We sought the thickness of a film with (11-20) faces at which Al2CS (R3m) had an ionisation energy of 5.31 eV, within 0.01 eV, and answered the question with HSE06@PBE in GPAW 26.7.0. Before these calculations, the structures had been relaxed with a different method, PBE. Calculations could be performed at 3.5, 6.9, 10.4 and 13.8 Å, and at these settings alone.

The first run, at 13.8 Å, gave 5.28 eV. The opening run sat at the limit of the available settings and fell short of the target. With every remaining setting lying on one side, 10.4 Å followed and gave 5.31 eV. The result was therefore close enough to the target of 5.31 eV, and no further runs were made.